Calculations with PBEsol in Quantum ESPRESSO serve to establish the biaxial strain in the (001) plane at which TiInNi2 (Heusler) attains a mean nearest-neighbour distance of 2.6123 Å, within 0.0006 Å. The available runs are restricted to the settings -0.75, 0, +0.75 and +1.5 %.

The initial run is made at 0 % and gives 2.6157 Å. As the current value is too high and stretching a crystal usually moves its atoms apart, the search moves to -0.75 %. The result there is 2.6125 Å. The result agrees with the target of 2.6123 Å within the tolerance, so no further run is needed.